Among 13 crystals of space group Pmc2_1, we looked for a crystal whose longitudinal speed of sound came to 6.06 km/s, to within 0.10 km/s, running MACE-MPA-0 in MACE for one candidate at a time.

Here is the volume per atom for each candidate, as known from earlier calculations.

```
candidate   volume per atom (Å³)
ScTaGa2Ag2                17.771
HfWO5                     17.965
CoPdSi2                   13.125
NiIrGe2                   14.783
La2Te2BrCl                29.649
CrRuAs2                   15.211
ZrIr2MoSi2                15.123
InAgSnO4                  13.596
PdPtSiGe                  15.781
ZrHfSiC                   14.446
TaInSeS                   23.084
BaSc2ZrO6                 13.143
NiIrSi2                   13.305
```

Earlier results for crystals of space group Pmc2_1 showed that those with a larger volume per atom mostly had a lower longitudinal speed of sound. We used that to guide the choice.

The first candidate was HfWO5, and its longitudinal speed of sound came out as 3.27 km/s. The value was too low. Next came CoPdSi2, a crystal with a smaller volume per atom (13.125 Å³), and it gave 6.02 km/s. So this was the crystal we had been looking for.